To find a crystal among 12 crystals of space group Imm2 with an estimated Vickers hardness of 3.7 GPa (within 0.6 GPa), candidates were calculated one after another at the PET-MAD-S 1.6 level using UPET. For each candidate, the table below gives the bulk modulus obtained in earlier calculations.

| candidate | bulk modulus (GPa) |
|---|---|
| Ga3In2Sb5 | 45 |
| Ga2InAsN2 | 117 |
| Al2Ga3Sb3P2 | 59 |
| Al4GaP4N | 91 |
| Ge2SnC3 | 163 |
| Si4GeC5 | 201 |
| In3AsPN | 79 |
| Al2Ga3Sb2As3 | 59 |
| Ga2InAsP2 | 69 |
| B3SbAs2 | 123 |
| In5Sb3P2 | 50 |
| Al2GaSb2P | 57 |

For crystals of space group Imm2, earlier results indicate that the estimated Vickers hardness is mostly higher where the bulk modulus is higher. We use this to guide the choice. Calculated first, Ga2InAsN2 has an estimated Vickers hardness of 6.5 GPa. Being too high, this led us to a candidate with a lower bulk modulus, namely Al4GaP4N (91 GPa), for which the calculation gives 8.5 GPa. The value for Al4GaP4N departs further from the target, against the expected trend, so the bulk modulus is evidently not the only factor. With the result above the target, we turned to Al2GaSb2P, whose bulk modulus of 57 GPa is lower, and found 5.0 GPa. The value lies above the target, and the next candidate, In5Sb3P2, has a lower bulk modulus of 50 GPa. It yields 3.6 GPa. As this value agrees with 3.7 GPa within the tolerance, this is the crystal sought, and the search ends here.